The question here is which of 12 crystals of four elements has a formation energy of -3.314 eV/atom, within 0.100 eV/atom, where the formation energy is calculated with r2SCAN in VASP one candidate at a time. The table below collects the mean nearest-neighbour distance for every candidate, taken from earlier calculations.

| candidate | structure | mean nearest-neighbour distance (Å) |
|---|---|---|
| NaSn2BiO6 | P4mm | 2.1060 |
| Nb4Co4Si3Ge | P-43m | 2.4236 |
| LiTi2AlO6 | Pmm2 | 1.7947 |
| Na2AlGaF8 | Amm2 | 1.9105 |
| HfTi7Si7Ge | Pm | 2.4981 |
| Ca2TaBiO6 | Amm2 | 2.0078 |
| Al3Mo3SiGe2 | C2 | 2.5914 |
| In6Sb3PN2 | Cm | 2.4352 |
| Zr2HfPb3O9 | P3m1 | 2.1121 |
| Rb12IBr10Cl | C2/m | 3.5334 |
| ZrTa5CN5 | P3m1 | 2.2000 |
| Ta2WSi4Ge | Pmm2 | 2.6129 |

To pick candidates, we rely on what earlier results for crystals of four elements show: those with a larger mean nearest-neighbour distance mostly also have a higher formation energy.

Starting with Rb12IBr10Cl, the formation energy is -2.047 eV/atom. That is too high, so a crystal with a smaller mean nearest-neighbour distance is next: Ta2WSi4Ge, whose mean nearest-neighbour distance is 2.6129 Å. It gives 0.126 eV/atom. Contrary to the rule of thumb, Ta2WSi4Ge takes us further from the target, which shows that the mean nearest-neighbour distance alone does not decide the outcome. We carry on from here. Because the result is too high, we choose Na2AlGaF8 next, whose mean nearest-neighbour distance of 1.9105 Å is smaller. Its value is -3.302 eV/atom. This crystal meets the tolerance, and the search closes after three runs.